Question: which biaxial strain in its plane brings the ionisation energy of ZrTiPtS6 (single layer) to 6.383 eV, within 0.010 eV? We use PBE calculations in VASP to find out. Only the settings 0, +0.75, +1.5 and +3 % can be used for the runs.

The first run is at +1.5 %. It gives 6.276 eV.

The result is below the target. To find the direction, we run at 0 %. This gives 6.148 eV.

From the last two runs, a straight line points to about +2.75 %. We use +3 %, the nearest available setting. The result is 6.388 eV.

We are close enough to 6.383 eV now, so we stop. In total we made three runs.